Which strain along a shortest lattice vector under uniaxial stress gives Ge2PBr (single layer) a minimum direct gap of 1.333 eV, within 0.020 eV? To find out, we ran LDA calculations in VASP at several settings. Before these calculations, all structures were relaxed with PBE. Only the settings -2.4, -1.2, 0, +1.2 and +2.4 % were available for the runs.

We begin at 0 %, which yields 1.228 eV. The value is below the target. Since one run alone does not indicate the direction, we try +1.2 %, which gives 1.125 eV. Drawing a straight line through the two most recent points gives roughly −1.2 % for the target. The closest setting we can use is −1.2 %, and it yields 1.333 eV. This is within the tolerance, and the search ends with three runs in total.